Using PBE+D3(BJ) in VASP 6.6.1, I searched for the pressure at which the calculated lattice parameter c of ReMoTe2S2 (Pm) equals 12.690 Å to within 0.050 Å. Calculations can be carried out only at the following settings: 0, 2, 4 and 8 GPa.

My first run used 0 GPa and gave a value of 13.298 Å.

It is known that pressure usually shortens the lattice parameters. As my value so far was too high, I moved to 4 GPa, where the calculation gave 12.804 Å.

Since the change was in the right direction but too small, I pushed further, to 8 GPa, and found 12.547 Å.

For the adjacent settings 4 GPa and 8 GPa, the results enclose 12.690 Å but remain outside the tolerance. I found the closest agreement for 4 GPa, with 12.804 Å. Linear interpolation between 4 GPa and 8 GPa suggests that the target corresponds to about 5.8 GPa.

The table below lists all the runs described above in the order in which I carried them out.

| pressure (GPa) | c (Å) |
|---|---|
| 0 | 13.298 |
| 4 | 12.804 |
| 8 | 12.547 |